**Finding the biaxial strain in the (0001) plane at which W4SeS7 (P3m1) reaches a chosen in-plane stress**

The aim here is to find the biaxial strain in the (0001) plane at which the in-plane stress of W4SeS7 (P3m1) reaches 3.1 GPa, within 0.3 GPa. This is done with calculations using PET-MAD-S 1.6+D3(BJ) in UPET 0.3.1. Calculations can only be carried out at the following settings: -1, -0.5, +0.5 and +1 %.

The value at −0.5 %, the first setting tried, is −1.6 GPa. At this stage the value is too low. Since more stretching needs more tensile stress, the search moved to +1 %, and the calculation there gave 3.1 GPa. This is within the tolerance of the target, so the search ends here.